The question was which of 8 crystals that contain calcium would reach an effective hole mass of 0.6 mₑ, to within 0.1 mₑ. To answer it, the effective hole mass was calculated for one candidate after another with HSE06, using VASP 6.6.1. Earlier calculations had given the band gap for each candidate, as shown in the following table.

```
candidate         structure  band gap (eV)
Ca3SnSe4              Pm-3m          0.382
CaTiO3               I4/mcm          3.817
Ca2GeO4              I4/mmm          5.104
Ca2PbO4              I4/mmm          2.840
Ca2SnO4              I4/mmm          4.603
Ca2SiO4              I4/mmm          6.146
CaSiO3     cubic perovskite          5.830
Ca5TeSe4               I4/m          2.844
```

Since earlier results for crystals that contain calcium mostly paired a larger band gap with a larger effective hole mass, this was used to decide which candidate to try.

First, Ca2SnO4 was calculated, giving an effective hole mass of 1.3 mₑ. This was too high, so a crystal with a smaller band gap was chosen next: Ca2PbO4, whose band gap was 2.840 eV. It gave 0.6 mₑ. This crystal was therefore the one sought, found after two runs.